We look for a surface energy of 0.844 J/m², within 0.030 J/m², among 11 films that contain lanthanum. The candidates are calculated one after the other with PET-MAD-S 1.6, run in UPET. Earlier calculations give the mean nearest-neighbour distance of each candidate. The table below lists these values.

```
candidate          crystal structure    film  mean nearest-neighbour distance (Å)
LaBi2(110)                      Cmce   4.6 Å                                3.089
La2Au2SnAs(11-20)              P-6m2   7.0 Å                                2.815
LaNi2Ge2(100)                 I4/mmm   4.2 Å                                2.398
Ac3La(111)                Cu3Au type   6.3 Å                                3.656
Sr2LaTaAs4(100)                 C2/m  14.3 Å                                2.780
LaHg2(11-20)                  P6/mmm  12.5 Å                                3.085
LaAl3Ag(100)                    I4mm   8.7 Å                                2.722
LaBi(110)                  rock salt   7.1 Å                                3.263
La2Sb(100)                    I4/mmm   7.0 Å                                3.285
La2S2O(010)                     Pnma   6.1 Å                                2.497
La2BiTe(110)                I4_1/amd   9.2 Å                                3.194
```

We can make use of earlier results for films that contain lanthanum. In those, the mean nearest-neighbour distance and the surface energy mostly move in opposite directions, so a larger mean nearest-neighbour distance points to a lower surface energy.

1. The first candidate is La2S2O(010), which gives 0.935 J/m².
2. Too high. To bring the value down, we move to a larger mean nearest-neighbour distance. The next candidate is LaAl3Ag(100) with 2.722 Å, and it gives 1.181 J/m².
3. This is a setback. LaAl3Ag(100) lands further from the target, contrary to the rule of thumb, which shows that the mean nearest-neighbour distance is not the only factor. We keep searching. We are above the target, so the next crystal should have a larger mean nearest-neighbour distance. La2BiTe(110) fits, with 3.194 Å, and gives 0.894 J/m².
4. The last two results define a straight line. It reaches the target at a mean nearest-neighbour distance of roughly 3.276 Å, so we take La2Sb(100), with 3.285 Å. The result is 0.860 J/m².

That is close enough to 0.844 J/m², and the search ends with this crystal.